Using PET-OMat-S in UPET, we look for the share of Si replaced by Ga at which Si5Ge7 (C2) reaches a lattice parameter c of 7.9713 Å, allowing 0.0030 Å either way. Runs can only be done at the following settings: 0, 6.67, 10 and 20 %.

The first result, at 10 %, is 7.9805 Å. That is too high, and from one run we cannot tell which way to go, so the second run is at 0 %. It gives 7.9547 Å. From a straight line through the last two points, the target should be at roughly 6.4 %. At 6.67 %, the nearest setting, we get 7.9721 Å. This falls inside the tolerance, so the search is finished.